Target: a c-axis Drude plasma energy of 3.475 eV, within 0.200 eV. Candidates: 16 crystals of three elements. Method: r2SCAN in the unnamed code, one calculation per candidate. The geometries come from an earlier relaxation with PBEsol. Here is the Fermi velocity for each candidate, taken from earlier calculations.

```
candidate  structure  mean Fermi velocity (×10⁵ m/s)
CoNiSi2       P4/mmm                             4.1
Hf2BC           R-3m                             6.3
HfTiN2           R3m                             5.1
AlNiCu          I4mm                             6.8
TiMoC            R3m                             2.7
TaSiB2          R-3m                             6.0
TiNbRu2       P4/mmm                             3.7
Al2CuPt       P4/mmm                            10.7
TiTaIr2       P4/mmm                             4.6
Hf2PC           R-3m                             7.4
ZrHfN2           R3m                             6.8
TaSiC2          R-3m                             7.0
HfVN2            R3m                             3.0
NaTiS2          R-3m                             3.2
Hf2CO           R-3m                             7.5
Hf2CN           R-3m                             9.5
```

The choice is guided by a trend seen earlier for crystals of three elements: those with a higher Fermi velocity tend to have a higher c-axis Drude plasma energy.

1. We start with CoNiSi2. Its c-axis Drude plasma energy comes out at 5.041 eV.
2. Too high, so the next pick has a lower Fermi velocity. That is TiMoC, at 2.7 ×10⁵ m/s, and it comes out at 3.593 eV.

This crystal fits the target, and the search ends here.